Finding the biaxial strain in its plane that gives Nb2PdSe3S3 (single layer) its target film height

This memo tracks a search: for Nb2PdSe3S3 (single layer), what biaxial strain in its plane brings the film height to 3.450 Å within 0.010 Å? Each run uses PBEsol in VASP 6.6.1. The settings available for runs are 0, +1.2, +2.4 and +4.8 %, and only those.

At +4.8 %, the first result is 3.352 Å.

Run one was already at the end of the range, and the value was too low. That leaves one direction to go, so the next run used +1.2 %. Result: 3.501 Å.

The straight line through the two most recent runs hits the target around +2.4 %. At +2.4 %, the nearest available setting, we get 3.451 Å.

That is inside the tolerance, so the search stops here after three runs.